Which of these 15 films with (010) faces has a maximum atomic spin moment of 2.319 μB, within 0.100 μB? We find out by running PBE in SIESTA on one candidate at a time. Here is the density of states near the Fermi level for each candidate, taken from earlier calculations.

| candidate | crystal structure | film | DOS within 0.2 eV of the Fermi level (states/eV per atom) |
|---|---|---|---|
| Fe2NiPt(010) | C2/m | 8.0 Å | 0.95 |
| Fe3CoNiPt(010) | Amm2 | 5.6 Å | 1.11 |
| TiTaO4(010) | Cmmm | 13.6 Å | 0.41 |
| CoNi2Ge3(010) | – | 10 Å, Co at the surface | 0.58 |
| FeNi(010) | Cmmm | 5.4 Å | 1.03 |
| FeCo(010) | Amm2 | 4.0 Å | 0.84 |
| VFeB2(010) | Amm2 | 9.0 Å | 0.62 |
| FeNiB2(010) | Amm2 | 7.3 Å | 0.53 |
| Fe5Ni(010) | Cmmm | 18.1 Å | 0.89 |
| CoNi2Pd(010) | C2/m | 7.8 Å | 1.39 |
| MnIrSi(010) | Pnma | 5.8 Å | 0.66 |
| FeCoB(010) | Ima2 | 10.1 Å | 0.81 |
| Zr2VCoH6(010) | Amm2 | 3.6 Å | 0.46 |
| FeCoB2(010) | Amm2 | 7.2 Å | 0.91 |
| TiAl2CoPt2(010) | Amm2 | 3.9 Å | 0.66 |

Here the density of states near the Fermi level helps us. For films with (010) faces, earlier results show that a higher density of states near the Fermi level mostly means a larger maximum atomic spin moment, so we pick candidates accordingly. We try MnIrSi(010) first and find 3.883 μB. That is too high, so we pick a crystal with a lower density of states near the Fermi level: TiTaO4(010), at 0.41 states/eV per atom, which gives 0.579 μB. The linear estimate from our last two results points to a density of states near the Fermi level of about 0.54 states/eV per atom. We take FeNiB2(010), nearest at 0.53 states/eV per atom, and get 2.242 μB. That is the one we want, so we stop the search after three runs.